For Cs2CuSbF6 (P4/mmm), a density of 5.5 g/cm³ is targeted, with a tolerance of 0.1 g/cm³. The pressure is varied, and each setting is calculated with AM05 in SIESTA. Only the settings 0, 2.5, 5 and 10 GPa are accessible in the calculations.

Starting at 0 GPa, the calculation returns 4.7 g/cm³. The value obtained so far was too low. It is known that pressure raises the density. The next run therefore used 2.5 GPa, on the side this points to. It gave 5.3 g/cm³. A larger step in the same direction is needed. The run at 10 GPa gives 5.9 g/cm³. The last two runs suggest, by a linear estimate, a setting of about 5.0 GPa. The closest available one is 5 GPa. It gives 5.5 g/cm³. With this result, the target of 5.5 g/cm³ is met within the tolerance. The search is complete.